Goal: a mean nearest-neighbour distance of 2.450 Å for Ni6Cu2PdSn3 (P-3m1), within 0.003 Å, by adjusting the biaxial strain in the (0001) plane. All runs use PBEsol in the unnamed code. Calculations can be run at -4.5, -3, -1.5 and 0 %, but not at values in between or beyond these.

My first run is at 0 % and gives 2.520 Å.
The value so far is too high. Since stretching a crystal usually moves its atoms apart, I moved to -3 %, which gave 2.481 Å.
A straight line through the last two runs reaches the target at about -5.4 %. The nearest available setting is -4.5 %, which gives 2.450 Å.
That is within the tolerance, so the search stops here.